### Searching crystals of three elements for a target Fermi velocity

Using VASP at the MS2 level, we looked for a crystal among 13 crystals of three elements whose Fermi velocity is 2.075 ×10⁵ m/s, within 0.200 ×10⁵ m/s, one calculation at a time. All structures were relaxed with PBEsol before these calculations.

Each candidate's mean atomic mass, already known, is given below.

```
candidate          mean atomic mass (u)
Ti2PtRh (P4/mmm)                   98.4
Na2AgN (P4/mmm)                    42.0
ZrWN2 (P-3m1)                      75.8
Al2PtRh (P4/mmm)                   88.0
Ti2SiGe (Pmmm)                     49.1
InAgAu2 (P3m1)                    154.2
AgHg2N (P4/mmm)                   130.8
Zn2AsI (R-3m)                      83.1
ZrTiN2 (P-3m1)                     41.8
InAuO (P4/mmm)                    109.3
TaNbN2 (P-6m2)                     75.5
Mn2NCl (P3m1)                      39.8
MnPd2As (Heusler)                  85.7
```

Going by earlier results for crystals of three elements, candidates with a higher mean atomic mass should mostly have a higher Fermi velocity, so the choice is made on that basis. The search starts with AgHg2N, giving 6.285 ×10⁵ m/s. Too high. A lower mean atomic mass should help, so TaNbN2 (75.5 u) comes next, giving 4.567 ×10⁵ m/s. Above the target, hence a lower mean atomic mass: Mn2NCl, with 39.8 u, gives 2.081 ×10⁵ m/s. This crystal matches the target of 2.075 ×10⁵ m/s, and the search stops.